Calculations with G0W0@PBE, run in VASP, are used here to find the biaxial strain in the (0001) plane that brings the minimum direct gap of SnC (wurtzite) to 1.11 eV within 0.01 eV. Structural relaxation was done beforehand, with PBE. Runs are possible at -0.75, 0, +0.75 and +1.5 %, and at no other settings.

To begin with, a calculation at 0 % yields 1.23 eV. That is too high, and one run does not show which way to go, so a second run is made at +1.5 %. It gives 1.11 eV. With that, the target of 1.11 eV is met within the tolerance after two runs.